At which biaxial strain in the (0001) plane does the strain normal to the plane of SiGe3 (P3m1) come to -0.362 %, within 0.050 %? This was answered with LDA calculations in CP2K 2026.2. Runs were possible only at -1.5, -0.75, +0.75 and +1.5 %.

Run 1 was made at +0.75 % and gave -0.224 %. The value so far was too high. Since a crystal that is stretched in a plane usually gets thinner across it, the next run used +1.5 %, which gave -0.461 %. Results for the neighbouring settings +0.75 % and +1.5 % fell on either side of -0.362 %, both outside the tolerance, so no setting was found. Interpolating linearly gave about +1.19 %. The closest run was +1.5 %, with -0.461 %.